At what share of S replaced by O does the volume per atom of W3MoS8 (Imm2) come to 16.72 Å³, within 0.30 Å³? To find out, we ran PET-MAD-S 1.6+D3(BJ) calculations in UPET at several settings. The settings open to us are 0, 25, 50, 75 and 100 %, and no runs are possible in between.

A first run at 50 % comes out at 14.87 Å³. Because the result is too low and the trend is not yet known, a second calculation follows at 25 %, with 16.65 Å³. The result is within the tolerance, which completes the search after two runs.